We want the lattice parameter a of Al (fcc) to come to 3.886 Å, within 0.006 Å, and ask which pressure achieves this. The answer comes from PBEsol calculations in VASP 6.6.1. Only the settings 0, 2.5, 5 and 10 GPa are open to calculation, and no values in between can be tried.

At 0 GPa, the starting point, the result is 4.015 Å. So far the value is too high. Physics gives a clear hint here: pressure usually shortens the lattice parameters. Following that hint, we move to 2.5 GPa and obtain 3.978 Å. Drawing a straight line through the last two results, we expect the target at roughly 8.7 GPa. We run at 10 GPa, the closest available setting, and obtain 3.888 Å. This result lies within the tolerance, which completes the search.